## Screening crystals that contain sulfur for a given mean nearest-neighbour distance

Using r2SCAN in the unnamed plane-wave code, we calculate the mean nearest-neighbour distance of 10 crystals that contain sulfur one by one until a value of 1.98 Å, within 0.03 Å, is found. Below, each candidate is listed with its known mean atomic mass.

| candidate | structure | mean atomic mass (u) |
|---|---|---|
| SnSO | P2_13 | 55.6 |
| HgS | zinc blende | 116.3 |
| Lu2NiSiS6 | P4/mmm | 62.9 |
| Cd4Te3S | P-43m | 108.1 |
| Cd3Se2S | Cc | 87.9 |
| TaSO | Cmmm | 76.3 |
| Ag2SO3 | P2_1/c | 49.3 |
| Hg3SnTe2S2 | P4/mmm | 130.0 |
| Ge3SeS2 | P-3m1 | 60.2 |
| Ag2CS3 | Cmc2_1 | 54.0 |

Earlier results for crystals that contain sulfur show that those with a higher mean atomic mass mostly have a larger mean nearest-neighbour distance. This guides the choice of candidates.

1. For HgS, the first candidate, the mean nearest-neighbour distance comes out as 2.57 Å.
2. This is above the target, so a crystal with a lower mean atomic mass is next: Lu2NiSiS6, with 62.9 u. It gives 2.39 Å.
3. Since the result exceeds the target, the next candidate has a lower mean atomic mass. This is Ag2SO3 (49.3 u), which gives 1.79 Å.
4. From the last two results, a linear estimate suggests a mean atomic mass of about 53.6 u. Among the remaining crystals, Ag2CS3 (54.0 u) is closest, and its value is 1.98 Å.

This crystal is therefore the one sought, found after four runs.